Task: find which of 14 crystals that contain tungsten has a density of 9.69 g/cm³, within 0.30 g/cm³. The density is calculated for one candidate at a time with LDA in the unnamed code.

Each candidate is listed with its known mean atomic mass:

\begin{tabular}{lr}
\hline
candidate & mean atomic mass (u) \\
\hline
WMo3N4 (P-6m2) & 65.96 \\
TiNbVWO8 (Cm) & 41.96 \\
Ti2NbWO8 (Pm) & 41.71 \\
WMoSe2S2 (P3m1) & 83.64 \\
WSe2 (P6\_3/mmc) & 113.93 \\
WSb2O6 (Aea2) & 58.15 \\
WMo (CsCl type) & 139.90 \\
Zr4W3MoSi8 (Pm) & 77.32 \\
CrWSi2Ge2 (Amm2) & 72.88 \\
VWCN (Pmn2\_1) & 65.20 \\
WBi2O6 (Aea2) & 77.53 \\
CoPt2W2Si4 (P3m1) & 103.23 \\
HfWN2 (P-6m2) & 97.59 \\
TiW (Cmmm) & 115.85 \\
\hline
\end{tabular}

The choice is guided by earlier results for crystals that contain tungsten: a higher mean atomic mass there mostly comes with a higher density.

First, TiNbVWO8 is calculated. Its density is 5.84 g/cm³. The result lies below the target, so the search moves to a higher mean atomic mass. WBi2O6, at 77.53 u, gives 9.71 g/cm³. The crystal therefore meets the target 9.69 g/cm³, which completes the search.